The question here is at which biaxial strain in the (11-20) plane the density of TiTa2C3 (P-3m1) reaches 11.298 g/cm³, within 0.020 g/cm³. We'll answer it with PBE calculations in VASP 6.6.1. The runs are limited to -2.25, -1.5, -0.75 and 0 %, with nothing in between.

First try: -2.25 %, which gives 11.681 g/cm³. We know that stretching a crystal usually lowers its density. With the current value too high, the sensible next step is -0.75 %, and that gives 11.432 g/cm³. The linear estimate from the last two runs puts the target at about +0.06 %. At 0 %, the nearest option, we get 11.311 g/cm³. This is close enough to 11.298 g/cm³, within the tolerance, so the search is done after three runs.